We search 10 crystals of three elements for one whose Young's modulus equals 40.9 GPa within 10.0 GPa. Each candidate in turn gets a calculation with MACE-MPA-0 in MACE 0.3.16.

For each candidate, the volume per atom is already known from earlier calculations:

<table>
<tr><th>candidate</th><th>volume per atom (Å³)</th></tr>
<tr><td>NbAg3O4 (C2/c)</td><td>16.72</td></tr>
<tr><td>V5WN6 (C2/m)</td><td>9.11</td></tr>
<tr><td>YAl4N5 (C2/m)</td><td>10.27</td></tr>
<tr><td>CoW4P (P4/mcc)</td><td>13.72</td></tr>
<tr><td>CaPbSe2 (R-3m)</td><td>28.52</td></tr>
<tr><td>HgCdTe2 (P4/mmm)</td><td>29.40</td></tr>
<tr><td>MgGa6Fe6 (P6/mmm)</td><td>14.07</td></tr>
<tr><td>Ni8CN (Fm-3m)</td><td>10.18</td></tr>
<tr><td>MgCu4S5 (R3m)</td><td>18.98</td></tr>
<tr><td>Mn6NiIr (P-6m2)</td><td>11.54</td></tr>
</table>

Earlier results for crystals of three elements guide the search. In these crystals, the Young's modulus is mostly lower when the volume per atom is larger.

For V5WN6, the first candidate, the calculated Young's modulus is 285.8 GPa. Too high, so we pick a crystal with a larger volume per atom, namely CaPbSe2 at 28.52 Å³. It yields 65.2 GPa. The result lies above the target. We therefore turn to HgCdTe2, whose volume per atom of 29.40 Å³ is larger, and obtain 42.4 GPa. So the search ends here, with the crystal it looks for.